## Searching among crystals of three elements for a given band gap

Using HSE06 in VASP, we calculate the band gap of one candidate after another from 9 crystals of three elements until one comes within 0.1 eV of 0.6 eV. All structures had first been relaxed with PBE, and the calculations were then done on them.

The candidates, with their known mean atomic mass, are listed in the following table.

| candidate | structure | mean atomic mass (u) |
|---|---|---|
| Mg3ZnS4 | Cmmm | 33.32 |
| YScO3 | R3c | 36.37 |
| Si5GeN8 | R-3m | 23.22 |
| ZrGe3O8 | C222 | 36.43 |
| AlGa4Sb5 | R3m | 91.47 |
| AlInO3 | P6_3/mmc | 37.96 |
| Mg2TeS | Cm | 52.07 |
| LiCrO2 | C2/m | 22.73 |
| ScGa2N3 | P3m1 | 37.74 |

Within crystals of three elements, earlier calculations suggest that a higher mean atomic mass usually comes with a smaller band gap. That tendency guides which candidate is tried next. The search begins with YScO3, for which the calculation gives 6.3 eV. Since the value exceeds the target, the next candidate should have a higher mean atomic mass. This is AlGa4Sb5, at 91.47 u, which yields 0.6 eV. That matches the target, 0.6 eV, and the search ends here.